Target: a density of 5.585 g/cm³ ± 0.006 g/cm³ for Sr2TiNbO6 (P4/mmm). Setting varied: biaxial strain in the (001) plane. Method: PBEsol, run in Quantum ESPRESSO. The accessible settings are limited to -1.5, -1, -0.5 and 0 %.

The first run, at 0 %, gives 5.506 g/cm³. The result so far is too low. As stretching a crystal usually lowers its density, the search moves to -1 %, which yields 5.587 g/cm³. This lies within the tolerance of the target, so no further run is needed. Total: two runs.